Finding the biaxial strain in the (0001) plane that gives BiFeO3 (R3c) a target volume per atom

The question is at which biaxial strain in the (0001) plane the volume per atom of BiFeO3 (R3c) reaches 12.35 Å³, within 0.03 Å³. I approached it with HSE06 calculations in the unnamed code. Please keep in mind that only -3, -2, -1 and 0 % can be computed. Intermediate settings are not accessible.

At 0 %, the calculation gives 12.55 Å³.

At this point the result is too high. It is known that stretching a crystal usually gives it more volume, so the search moves to -1 %. This gives 12.36 Å³.

The search ends here, with 12.36 Å³ at -1 %, after two runs.